The question here is at which biaxial strain in the (111) plane the minimum optical phonon frequency of Cd4Te3Se (P-43m) comes to 35.41 cm⁻¹, to within 0.50 cm⁻¹. Calculations with PET-OMAD-S in UPET 0.3.1 are used to find it. We are restricted here to a fixed set of settings, namely -3, -1.5, 0, +1.5 and +3 %.

We begin at 0 %, which gives 32.16 cm⁻¹. We are too low so far, but one point alone does not show the direction. A run at +3 % gives 38.20 cm⁻¹. Fitting a straight line to the last two points, we expect the target at roughly +1.6 %. The closest available choice, +1.5 %, yields 35.24 cm⁻¹. Since this falls within the tolerance, the search ends after three runs.